# Choice of biaxial strain in the (001) plane to reach a specified effective hole mass for GaIn4AsP4 (Cm)

The question addressed here is which biaxial strain in the (001) plane gives GaIn4AsP4 (Cm) an effective hole mass of 0.113 mₑ, to within 0.002 mₑ. Runs are carried out with PBE in CP2K 2026.2. Prior to these calculations, all structures had been relaxed using PBEsol. Runs may be carried out at -2, -1, 0, +1 and +2 %, and at no other settings.

Run one is made at 0 % and gives 0.108 mₑ. This is below the target, and a single run does not show which way to move, so a second run is made at +2 %. It gives 0.090 mₑ. Fitting a straight line to the last two results puts the target at roughly -0.6 %. The closest setting that can be used is -1 %, and it gives 0.113 mₑ. The result is within tolerance, which concludes the search.

A summary of the runs, in the order in which they were undertaken, is given in the following table.

| strain (%) | hole mass (mₑ) |
|---|---|
| 0 | 0.108 |
| 2 | 0.090 |
| -1 | 0.113 |